Adjusting biaxial strain in the (0001) plane to set the in-plane stress of MgZn5O6 (P3m1)

Target: in-plane stress of MgZn5O6 (P3m1) equal to −3.960 GPa, tolerance 0.300 GPa. Variable: biaxial strain in the (0001) plane. Method: rigid-ion Morse. Program: LAMMPS 22 Jul 2025. Runs are available only at the following settings: -2, -1, +1 and +2 %.

At +1 %, the calculated value is 1.611 GPa.
As more stretching needs more tensile stress, a value that is too high indicates on which side to continue. The next run uses −1 % and yields −1.905 GPa.
From a linear estimate the target lies at about −2.2 %. At −2 %, the nearest available setting, the value is −4.014 GPa.
This is within the tolerance, and the search ends.

Each run described above appears below, ordered by time of execution.

```
strain (%)  in-plane stress (GPa)
1                           1.611
−1                         −1.905
−2                         −4.014
```